**Which of the crystals that contain zirconium has the wanted formation energy**

I want to find which of 11 crystals that contain zirconium has a formation energy of -2.24 eV/atom, within 0.10 eV/atom. I calculate the formation energy one candidate at a time with PBE in the unnamed code.

Earlier calculations give the following volume per atom for the candidates:

```
candidate   structure  volume per atom (Å³)
BaNaZrBiO6      F-43m                14.809
ZrSiGe2O8        Pmmm                10.307
ZrTiNb2Si4       Pmm2                16.188
YbZrWO6          P4mm                14.027
Zr2TiCrN4        P2/m                10.655
LiZrNbAu         Pmm2                17.987
Zr2TiO6          Immm                10.590
Zr2SiGeO8         I-4                10.419
Zr2TiNiSi4         Pm                15.632
Zr2Pb2I3N3       Pmm2                28.339
Zr2TiPb3O9       Amm2                14.306
```

For crystals that contain zirconium, earlier results suggest that the formation energy is mostly higher when the volume per atom is larger. I pick the next candidate with this in mind.

My first calculation is for Zr2TiPb3O9. The result is -2.41 eV/atom.

Too low, so I move to a larger volume per atom and pick BaNaZrBiO6 (14.809 Å³). The result is -2.17 eV/atom.

So this is the one, found after two runs.